### Ba4Mg2In2Si3Ge (Fmm2): finding the right strain along [001] under uniaxial stress for a target mean nearest-neighbour distance

Take Ba4Mg2In2Si3Ge (Fmm2). Which strain along [001] under uniaxial stress gives it a mean nearest-neighbour distance of 2.938 Å, to within 0.001 Å? We'll find out by running PBEsol in the unnamed plane-wave code. Runs are possible at -1, -0.5, 0, +0.5 and +1 %. That's the full list.

Start with 0 %. It comes out at 2.942 Å.

Right now we are too high. Here is the physics: stretching a crystal usually moves its atoms apart. That points to −0.5 %. The result is 2.938 Å.

This one is within the tolerance. So we are finished. It took two runs.